Memo: which of the crystals that contain magnesium meets the wanted minimum optical phonon frequency

Goal: among 11 crystals that contain magnesium, find one with a minimum optical phonon frequency of 100.38 cm⁻¹ within 2.00 cm⁻¹. The minimum optical phonon frequency is computed with PBE in VASP for one candidate after another.

For each candidate, the volume per atom is known from earlier calculations:

```
candidate      structure  volume per atom (Å³)
Mg7Mn              Fm-3m                  21.4
MgZn2SeS2          I-4m2                  22.2
Mg2ZnTl            F-43m                  22.4
Mg2ZnCdO4            R3m                  10.7
LiMgSb      half-Heusler                  21.6
YbMg2BiSb           P3m1                  29.3
Mg3ZnO4           P2_1/m                   9.7
MgZnO2            Pmc2_1                  12.3
MgZn2O3            P-3m1                  10.0
MgCd2HgSe4          Amm2                  29.3
Mg2ZnO3            P-6m2                  11.5
```

Earlier results for crystals that contain magnesium show that those with a larger volume per atom mostly have a lower minimum optical phonon frequency. This relation guides the choice among the candidates.

For Mg2ZnTl, the first candidate, I get 70.75 cm⁻¹. Since the result is below the target, I picked a crystal with a smaller volume per atom: MgZnO2, at 12.3 Å³. It gives 101.41 cm⁻¹. This is the crystal I was looking for, so the search ends here.